This entry determines the biaxial strain in the (010) plane at which Ga3InSb2As2 (Amm2) attains a mean nearest-neighbour distance of 2.6432 Å, within a tolerance of 0.0020 Å. The calculations use PBE and were run in SIESTA 5.4.2. The available settings are restricted to 0, +1.5, +3 and +4.5 %, and no intermediate values can be computed.

A first calculation at +4.5 % yields 2.6590 Å. At this stage the result is too high. It is known that stretching a crystal usually moves its atoms apart, and the search therefore moves to +1.5 %, where the value is 2.6272 Å. According to a straight line through the last two points, the target lies at about +3.0 %. Of the available settings, +3 % is nearest. It yields 2.6429 Å. It agrees with the target of 2.6432 Å within the tolerance, which concludes the search.